Which of the cadmium-doped crystals had the wanted substitution energy

We looked among 12 cadmium-doped crystals for one whose substitution energy came to 1.3 eV, within 0.3 eV, calculating one candidate after another with SevenNet-l3i5 in SevenNet. The change in volume per atom of the candidates had been calculated before, and the values appear in the table below.

```json
[
  {"candidate": "ScAl2", "crystal structure": "cubic Laves", "defect": "Cd-doped, cell of 24 atoms", "change in volume (%)": 1.2},
  {"candidate": "Cr4AlGaC2", "crystal structure": "P-6m2", "defect": "Cd-doped, cell of 32 atoms", "change in volume (%)": 1.4},
  {"candidate": "Hf4AlInC2", "crystal structure": "P-6m2", "defect": "Cd-doped, cell of 32 atoms", "change in volume (%)": -0.1},
  {"candidate": "Nb3Sn", "crystal structure": "Pm-3n", "defect": "Cd-doped, cell of 32 atoms", "change in volume (%)": 0.1},
  {"candidate": "MnS", "crystal structure": "R-3m", "defect": "Cd-doped, cell of 28 atoms", "change in volume (%)": 2.8},
  {"candidate": "Si3N4", "crystal structure": "P6_3/m", "defect": "Cd-doped, cell of 42 atoms", "change in volume (%)": 3.5},
  {"candidate": "MnB2", "crystal structure": "P6/mmm", "defect": "Cd-doped, cell of 24 atoms", "change in volume (%)": 7.3},
  {"candidate": "Al2CoRu", "crystal structure": "Heusler", "defect": "Cd-doped, cell of 32 atoms", "change in volume (%)": 1.5},
  {"candidate": "NaLiN2O6", "crystal structure": "R-3", "defect": "Cd-doped, cell of 40 atoms", "change in volume (%)": 2.0},
  {"candidate": "SrAlSi", "crystal structure": "P-6m2", "defect": "Cd-doped, cell of 24 atoms", "change in volume (%)": 1.2},
  {"candidate": "GaBO3", "crystal structure": "R-3c", "defect": "Cd-doped, cell of 40 atoms", "change in volume (%)": 4.5},
  {"candidate": "CaNiH3", "crystal structure": "cubic perovskite", "defect": "Cd-doped, cell of 35 atoms", "change in volume (%)": -0.2}
]
```

This rule held for cadmium-doped crystals in earlier results: those with a larger change in volume per atom mostly had a higher substitution energy. It shaped the order of the search.

Cd-doped Al2CoRu was calculated first. Its substitution energy came to 3.0 eV. That was too high, so the next candidate had a smaller change in volume per atom: Cd-doped Nb3Sn, with 0.1 %. It gave 1.2 eV. The match was close enough to 1.3 eV, and the search among the crystals ended with this one.